**Locating the share of Pd replaced by Au at which Pd (fcc) attains a prescribed entropy at 298 K**

Calculations with PBEsol in Quantum ESPRESSO 7.5 are used to determine the share of Pd replaced by Au at which Pd (fcc) attains an entropy at 298 K of 36.0 J/(K·mol of atoms), to within 0.6 J/(K·mol of atoms). The calculations, however, can be carried out only at the settings 0, 25, 50, 75 and 100 %, and the answer must therefore be sought among these values.

Starting at 75 %, one obtains 43.3 J/(K·mol of atoms).
The result exceeds the target. With only one run it is not yet known which way the setting should change, so a second run follows at 25 %, and it yields 37.6 J/(K·mol of atoms).
A linear estimate from the last two results places the target at about 11 %, so the next run is made at 0 %, the closest setting available, and gives 35.7 J/(K·mol of atoms).
This meets the target 36.0 J/(K·mol of atoms) within the tolerance, which concludes the search after three runs.